### Tuning the in-plane stress of Ba2SnO4 (I4/mmm) by biaxial strain in the (110) plane

For Ba2SnO4 (I4/mmm), the aim is an in-plane stress of 5.60 GPa within 0.70 GPa, reached by varying the biaxial strain in the (110) plane. The runs use PBEsol in VASP. Calculations are available only at the settings -3, -1.5, +1.5 and +3 %.

A first calculation at +1.5 % yields 3.01 GPa.

It is known that more stretching needs more tensile stress. As the result so far is too low, the search moves to +3 %, where the value is 5.55 GPa. The target of 5.60 GPa is thereby met within the tolerance, and the search ends after two runs.